**Mean nearest-neighbour distance of Al (hcp) tuned by biaxial strain in the (0001) plane**

Aim of this series: the biaxial strain in the (0001) plane giving Al (hcp) a mean nearest-neighbour distance of 2.821 Å within 0.003 Å, found from runs with r2SCAN in VASP. We could run the calculations at -1, -0.5, 0, +0.5 and +1 %, and at no other settings.

Run 1 was made at +1 % and gave 2.835 Å. So far the result was too high. It is known that stretching a crystal usually moves its atoms apart. On that basis 0 % was chosen next. It gave 2.809 Å.

From a straight line through the last two points, the target lay at about +0.46 %. At +0.5 %, the nearest available setting, the result was 2.822 Å. The search ended here, since the result was inside the tolerance. Total: three runs.